In this example we had 10 crystals that contain bromine and wanted to find one with a Young's modulus of 19.40 GPa, within 0.70 GPa. We calculated the Young's modulus with PBEsol in VASP, one candidate at a time. Earlier calculations had given us the volume per atom for each candidate. The table below lists them.

| candidate | volume per atom (Å³) |
|---|---|
| RbKBr2 (P4/mmm) | 37.9 |
| Rb3NaBr4 (Pm-3m) | 37.4 |
| K4I3Br (Pm-3m) | 41.4 |
| K4HBr3 (P4/mmm) | 33.1 |
| Cs2Rb2Br2O (I4/mmm) | 39.8 |
| Cs2TeBr6 (Fm-3m) | 35.7 |
| LiBr (rock salt) | 19.8 |
| Na2IBr (P4/mmm) | 29.5 |
| Cu2BrCl (P-4m2) | 20.1 |
| Cs4Br3Cl (Im-3m) | 37.2 |

Our choice was guided by earlier results for crystals that contain bromine. In those, a larger volume per atom had mostly come with a lower Young's modulus.

The first candidate was LiBr, and its Young's modulus came out as 47.04 GPa.

The last value was too high, so we looked for a larger volume per atom. With 41.4 Å³, K4I3Br fit, and it gave 16.61 GPa.

The last two results defined a straight line, which met the target at a volume per atom of about 39.4 Å³. We chose Cs2Rb2Br2O (39.8 Å³) as the closest match and obtained 15.20 GPa.

The result for Cs2Rb2Br2O moved away from the target, against the rule of thumb. So the volume per atom was not all that mattered. We continued the search. Since the value was too low, the next candidate needed a smaller volume per atom. We took Cs4Br3Cl (37.2 Å³), which gave 24.47 GPa.

A straight line through the last two results put the target at a volume per atom of about 38.6 Å³. Of the candidates left, RbKBr2 came nearest (37.9 Å³), and it gave 19.08 GPa.

The value lay within the tolerance, so this crystal was the one, and the search was complete after five runs.